# Finding the biaxial strain in the (0001) plane that gives AlInO3 (R32) the density I want

The question is at which biaxial strain in the (0001) plane the density of AlInO3 (R32) reaches 5.88 g/cm³, within 0.01 g/cm³, and PBEsol calculations in GPAW are used to find it. The choice is restricted to -0.5, 0, +0.5 and +1 %, since those are the only settings at which runs can be made.

The search begins at 0 %, which gives 5.94 g/cm³. Because stretching a crystal usually lowers its density, a result that is too high points toward +0.5 %. Running that setting gives 5.91 g/cm³. From a straight line through the last two runs, the target should be met at around +1.00 %. The closest setting is +1 %, and it gives 5.88 g/cm³. That is within the tolerance of the target, so the search stops here.